Target: an elastic constant C13 of 25 GPa, with a tolerance of 3 GPa. Candidates: 10 crystals that contain lead. Each is calculated in turn with MACE-MPA-0 in MACE.

Earlier calculations give the following values of formation energy for the candidates:

| candidate | structure | formation energy (eV/atom) |
|---|---|---|
| Li4ZnRh2Pb | R3m | -0.30 |
| ScPbSe2I | I-4m2 | -1.01 |
| Ba3Zr2PbO9 | P-3m1 | -2.87 |
| CaSn2PbO6 | P4/mmm | -1.87 |
| SrGe2PbO6 | P4/mmm | -1.89 |
| TiTaPb2O6 | P4/mmm | -2.36 |
| PtSnPbC | P3m1 | 0.49 |
| Ge7Pb | P3m1 | 0.10 |
| CdPbSe2 | P3m1 | -0.50 |
| Pb5SeS4 | R-3m | -0.55 |

For crystals that contain lead, earlier results show that the elastic constant C13 is mostly lower where the formation energy is higher. We let this guide the search. The calculation for Ba3Zr2PbO9, our first candidate, gives an elastic constant C13 of 88 GPa. The last value is too high. A higher formation energy points to ScPbSe2I, at -1.01 eV/atom, which gives 24 GPa. That matches the target within the tolerance. This crystal is the one we were looking for.